It is to be determined which of 8 crystals that contain chlorine reaches an elastic constant C12 of 41.58 GPa, with a tolerance of 1.00 GPa. The calculations are run one candidate at a time in CP2K, with PBE+D3(BJ).

Values of formation energy, known for each candidate from previous calculations, are summarised in the following table.

```
candidate,structure,formation energy (eV/atom)
Cd2PCl,R3m,-0.393
Cd2AsCl,R3m,-0.372
CdGeCl6,R3,-1.019
Cd2SbCl,R3m,-0.298
Cd2BiCl,R3m,-0.218
RbCl,rock salt,-2.143
Cd2AsCl,P3m1,-0.352
CsRbCl2,P4/mmm,-2.081
```

Among crystals that contain chlorine, a higher formation energy has mostly been found together with a higher elastic constant C12 in earlier results. The choice of the next candidate was guided by this.

1. First, CdGeCl6 is tried, giving 20.82 GPa.
2. Too low a value is found, so the search moves to a higher formation energy. For Cd2BiCl, with −0.218 eV/atom, 41.92 GPa is obtained.

The search is complete at this point. The crystal sought is this one, found after two runs.